## Finding a wanted refractive index among crystals that contain boron

Which of 9 crystals that contain boron has a refractive index of 1.915, within 0.050? You calculate the refractive index for one candidate at a time with PBE in VASP 6.6.1.

The following table shows, for each candidate, the band gap that earlier calculations report.

| candidate | band gap (eV) |
|---|---|
| Al2B3P5 (C2) | 1.03 |
| LaBO3 (P2_1/m) | 4.09 |
| Na4B2O5 (C2/c) | 3.68 |
| AlIn2BO6 (R32) | 2.08 |
| SrSnB2O6 (R-3) | 3.59 |
| B6P (R-3m) | 2.48 |
| GaBO3 (R-3c) | 3.77 |
| Al2GaB2N5 (R3m) | 2.88 |
| BPO4 (I-4) | 7.26 |

For crystals that contain boron, previous calculations show that band gap and refractive index mostly move in opposite directions. A larger band gap thus points to a lower refractive index, and we choose accordingly. AlIn2BO6 comes first, with a refractive index of 1.981. Since the value exceeds the target, B6P comes next, with a larger band gap of 2.48 eV. It gives 2.746. B6P goes against the rule of thumb and takes the value further from the target. Clearly the band gap alone does not decide, and you carry on. Since the value exceeds the target, LaBO3 comes next, with a larger band gap of 4.09 eV. It gives 1.920. The value is close enough to 1.915, so this crystal is the answer.